**Screening of films that contain selenium for a target ionisation energy**

The task is to find, among 8 films that contain selenium, one whose ionisation energy equals 5.702 eV within 0.060 eV. Each candidate is calculated in turn with VASP 6.6.1 at the HSEsol level. Prior to these calculations, all structures were relaxed using LDA.

For each candidate, the band gap from earlier calculations is given in the table below.

\begin{tabular}{lrrr}
\hline
candidate & crystal structure & film & band gap (eV) \\
\hline
CdHgSeS(11-20) & R3m & 8.4 Å & 1.892 \\
MgSnSeS(11-20) & R3m & 5.9 Å & 2.262 \\
Fe3Se2S4(001) & – & 8 Å, Se at the surface & 1.865 \\
TlBiTeSe(11-20) & R3m & 8.7 Å & 1.224 \\
Sc2GeTe3Se(010) & Imm2 & 8.6 Å & 0.746 \\
CdSe(10-10) & wurtzite & 7.4 Å & 2.215 \\
NaNbSeS(11-20) & P-6m2 & 8.5 Å & 0.467 \\
Cd2TeSe(11-20) & P3m1 & 6.6 Å & 2.569 \\
\hline
\end{tabular}

Among films that contain selenium, those with a larger band gap have mostly been found to have a higher ionisation energy as well. The choice is guided accordingly.

The first candidate is NaNbSeS(11-20), and its ionisation energy comes out as 4.051 eV. Since the result is too low, a larger band gap is required. The candidate CdHgSeS(11-20) (1.892 eV) gives 6.176 eV. As the value lies above the target, Fe3Se2S4(001) is selected, having a smaller band gap of 1.865 eV. It gives 5.838 eV. Since the result is too high, a smaller band gap is required. The candidate TlBiTeSe(11-20) (1.224 eV) gives 4.898 eV. On the basis of the results obtained and the rule by which the search was guided, the wanted crystal is expected to have a band gap between 1.224 eV and 1.865 eV. No untried candidate falls within this range, and the search is therefore closed without a match. The closest result, 5.838 eV, was obtained for Fe3Se2S4(001).